Candidates are 11 films that contain sulfur. Want electron affinity at 3.8 eV, within 0.1 eV. PBEsol in CP2K, one at a time.

Each candidate already has a calculated band gap. The values are below.

<table>
<tr><th>candidate</th><th>crystal structure</th><th>film</th><th>band gap (eV)</th></tr>
<tr><td>SrS(001)</td><td>–</td><td>15 Å, Sr at the surface</td><td>2.3</td></tr>
<tr><td>LiYS2(11-20)</td><td>R-3m</td><td>5.8 Å</td><td>1.2</td></tr>
<tr><td>Cd2Pb3Te2S3(11-20)</td><td>R3m</td><td>8.4 Å</td><td>1.0</td></tr>
<tr><td>Cs2HfS3(010)</td><td>P2_1/m</td><td>7.7 Å</td><td>2.6</td></tr>
<tr><td>Pb4TeSe2S(100)</td><td>C2/m</td><td>14.2 Å</td><td>1.0</td></tr>
<tr><td>SnPbTeS(100)</td><td>Pmmn</td><td>8.7 Å</td><td>0.4</td></tr>
<tr><td>Pb5TeSe2S2(100)</td><td>I4mm</td><td>4.3 Å</td><td>1.5</td></tr>
<tr><td>ZnHgSeS(11-20)</td><td>P3m1</td><td>8.1 Å</td><td>1.4</td></tr>
<tr><td>Pb3Se2S(100)</td><td>Immm</td><td>4.3 Å</td><td>1.5</td></tr>
<tr><td>GaCuSeS(11-20)</td><td>P3m1</td><td>5.8 Å</td><td>0.7</td></tr>
<tr><td>Sr3Zn2S5(001)</td><td>–</td><td>15 Å, Zn at the surface</td><td>0.2</td></tr>
</table>

For films that contain sulfur, a larger band gap mostly goes with a smaller electron affinity. That is from earlier results. We use it to pick the next candidate. First candidate: GaCuSeS(11-20). Electron affinity: 4.5 eV. Over target, so larger band gap next. Candidate LiYS2(11-20), band gap 1.2 eV. Result: 3.3 eV. This is below the target, so a crystal with a smaller band gap is next: Cd2Pb3Te2S3(11-20), with 1.0 eV. It gives 3.8 eV. This is the crystal we were looking for. The search ends.